The aim was to find, among 15 films that contain oxygen, one whose ionisation energy is 8.4 eV to within 0.2 eV. I used revTPSS in VASP 6.6.1 and calculated one candidate at a time. Before the calculations, the crystal structures had been relaxed with PBEsol. Values of the band gap from earlier calculations are available for all candidates. They are listed here.

| candidate | crystal structure | film | band gap (eV) |
|---|---|---|---|
| GaHO2(010) | Pnma | 7.4 Å | 2.770 |
| SiO2(100) | P2_1 | 4.4 Å | 5.833 |
| MgTa2O6(100) | P4_2/mnm | 9.5 Å | 3.452 |
| YTaO4(010) | P2_1/c | 9.9 Å | 3.732 |
| TaAlO4(010) | C2/c | 15.0 Å | 3.153 |
| LaCuSeO(100) | P4/nmm | 8.0 Å | 1.481 |
| SnO2(001) | rutile | 4.8 Å | 0.690 |
| TiSiO4(100) | Cmmm | 15.6 Å | 1.072 |
| LiAlO2(001) | P4_12_12 | 11.0 Å | 4.032 |
| GeO2(0001) | P3_121 | 7.6 Å | 3.037 |
| Ba2Mn2Se2OF2(100) | I4/mmm | 4.2 Å | 0.813 |
| Ta2O5(010) | Pmmn | 19.5 Å | 1.007 |
| TiO2(100) | Pbcn | 9.1 Å | 2.552 |
| Ba2HfO4(001) | I4/mmm | 20.0 Å | 3.013 |
| ZnSn2O5(001) | Cmcm | 5.1 Å | 0.255 |

For films that contain oxygen, earlier results indicate that a larger band gap mostly goes with a higher ionisation energy, and I chose the candidates with this in mind.

A first run for Ta2O5(010) gives 5.6 eV.

Too low, so I looked for a larger band gap and took YTaO4(010) (3.732 eV). The result is 7.4 eV.

A straight line through the last two results puts the target at a band gap of about 5.246 eV. Of the remaining candidates, SiO2(100) comes nearest, at 5.833 eV. It gives 8.4 eV.

So this is the crystal that the search was meant to find, reached after three runs.